This example searches 14 crystals that contain cadmium for a band gap of 1.755 eV, within 0.100 eV. Using VASP with revTPSS, we calculate the candidates one by one. These calculations start from structures that had been relaxed with PBE, not with the method used for the values themselves. Each candidate's mean atomic mass is known in advance. The values are as follows.

| candidate | structure | mean atomic mass (u) |
|---|---|---|
| MgCd2O3 | P3m1 | 49.5 |
| Li4Cd2SiGeO8 | C2 | 30.1 |
| Mg2ZnCdO4 | R3m | 36.3 |
| Be3Cd3Se2S4 | P3m1 | 54.2 |
| CaAlCdSi2 | P3m1 | 47.1 |
| Al2In2CdHgO8 | Pm | 51.8 |
| Mg3Cd3Se2S4 | P3m1 | 58.0 |
| BaAlCdSi2 | P3m1 | 66.6 |
| ZnAl4CdO8 | F-43m | 29.6 |
| Ti2CdHg | Heusler | 102.2 |
| Mn2CdO4 | Fddd | 40.9 |
| AlIn3Cd2O8 | R-3m | 51.7 |
| Mn2CdHg | Heusler | 105.7 |
| CdBi2O6 | P4_2/mnm | 69.6 |

Among crystals that contain cadmium, earlier results show a general pattern: where the mean atomic mass is higher, the band gap is mostly smaller. This helps guide the search.

The first candidate is AlIn3Cd2O8, with a band gap of 1.067 eV.

Below the target: a lower mean atomic mass is needed, and Mg2ZnCdO4, at 36.3 u, gives 1.346 eV.

That is too low, so the next candidate should have a lower mean atomic mass: ZnAl4CdO8, at 29.6 u. It gives 3.074 eV.

Joining the last two results with a straight line points to a mean atomic mass near 34.7 u. The closest remaining candidate is Li4Cd2SiGeO8, at 30.1 u, which yields 2.675 eV.

After four runs, it is worth taking stock. The rule behind the search, together with the values computed so far, places the wanted mean atomic mass between 30.1 u and 36.3 u. None of the candidates left to try has a value in that interval, so the search stops at this point. Of the crystals computed, Mg2ZnCdO4 came closest, at 1.346 eV.